The search runs over 8 crystals that contain zinc. The target effective electron mass is 0.302 mₑ, within 0.006 mₑ. One candidate at a time gets a PBEsol calculation in Quantum ESPRESSO 7.5. We start from what earlier calculations give us. That is the band gap of every candidate, listed below.

| candidate | structure | band gap (eV) |
|---|---|---|
| Mg2ZnSnO4 | I4mm | 1.6 |
| ZnAlGaO4 | R3m | 1.9 |
| Zn5HgS6 | Pm | 1.3 |
| ZnHgPbS3 | P3m1 | 0.7 |
| MgZn3Ge2O8 | R-3m | 1.7 |
| Zn4AlInO7 | P6_3/mmc | 1.3 |
| ZnBeTe2 | P3m1 | 1.6 |
| Mg3ZnSiSnO8 | R3m | 2.3 |

Among crystals that contain zinc, earlier results link the two properties. A larger band gap mostly comes with a larger effective electron mass. That guides the next choice. Take Zn5HgS6 first. It gives 0.142 mₑ. Below target. We go to ZnAlGaO4, with its larger band gap of 1.9 eV, and get 0.268 mₑ. That is too low. So we want a crystal whose band gap is larger. We take Mg3ZnSiSnO8, with a band gap of 2.3 eV. It gives 0.301 mₑ. This is close enough. Mg3ZnSiSnO8 comes out at 0.301 mₑ. In total we needed three runs.